The question is which of 17 crystals of space group P4/mmm has a formation energy of -2.191 eV/atom, within 0.100 eV/atom. It is answered by calculating the formation energy of the candidates one by one, with PBE in Quantum ESPRESSO 7.5.

The mean nearest-neighbour distance of each candidate is known from earlier calculations and is listed in the following table.

| candidate | mean nearest-neighbour distance (Å) |
|---|---|
| Fe2Co2NiPd | 2.4542 |
| RbNaH2 | 2.7840 |
| Ru6SiGe | 2.6653 |
| SnPbTeSe | 3.1532 |
| HfGeN2 | 2.2797 |
| SrHfAl2O6 | 1.9947 |
| HfTiPb2O6 | 2.1584 |
| LiAuF2 | 2.0489 |
| Sr3Ti2SnO9 | 2.1381 |
| Ca2VCoO6 | 2.0118 |
| KNb2BiO6 | 2.1884 |
| Fe2Ni5Pt3 | 2.5140 |
| MnFePt6 | 2.7570 |
| BaSrHf2O6 | 2.2611 |
| BaSrRu2O6 | 2.1583 |
| Ta3W | 2.8375 |
| NaRu2BiO6 | 2.1001 |

Earlier results for crystals of space group P4/mmm show that those with a larger mean nearest-neighbour distance mostly have a higher formation energy. This is used to guide the choice of the next candidate.

1. The calculation is first made for NaRu2BiO6, giving -1.023 eV/atom.
2. This result is too high, so a crystal with a smaller mean nearest-neighbour distance is chosen next: SrHfAl2O6, whose mean nearest-neighbour distance is 1.9947 Å. It gives -2.892 eV/atom.
3. A linear estimate from the last two results gives a mean nearest-neighbour distance of about 2.0342 Å for the target. Among those left, LiAuF2 is nearest with 2.0489 Å. It gives -1.348 eV/atom.
4. A smaller mean nearest-neighbour distance should bring the value down, so Ca2VCoO6 is chosen, with 2.0118 Å. Its result is -2.257 eV/atom.

Since the result is close enough to the target, -2.191 eV/atom, this crystal is taken as the answer.